Among 9 crystals of three elements, we want the one that reaches a shear modulus of 109 GPa, within 4 GPa. We compute the shear modulus with revPBE in the unnamed plane-wave code, one crystal after another. Earlier calculations already give the volume per atom of each candidate, so we list them here.

```
candidate                  volume per atom (Å³)
CrMoC2 (P4/mmm)                            9.85
NbCrC2 (P4/mmm)                           10.44
Al3As2P (Cmc2_1)                          22.93
ScAlO3 (cubic perovskite)                  9.86
TaCrC2 (P4/mmm)                           10.46
AlSbO3 (cubic perovskite)                 10.80
AlBiO3 (cubic perovskite)                 11.11
AlRuO3 (cubic perovskite)                 10.39
BaBe3O4 (P-62c)                           11.24
```

If we look at earlier results for crystals of three elements, a larger volume per atom mostly comes with a lower shear modulus. We choose the next candidate with that in mind.

First up is Al3As2P. It comes out at 41 GPa. The result is below the target, so we go for a smaller volume per atom. With BaBe3O4, at 11.24 Å³, we get 73 GPa. That is too low, so we pick a crystal with a smaller volume per atom: CrMoC2, at 9.85 Å³, which gives 156 GPa. The linear estimate from our last two results points to a volume per atom of about 10.64 Å³. We take AlSbO3, nearest at 10.80 Å³, and get 107 GPa. This crystal fits 109 GPa, and the search ends here after four runs.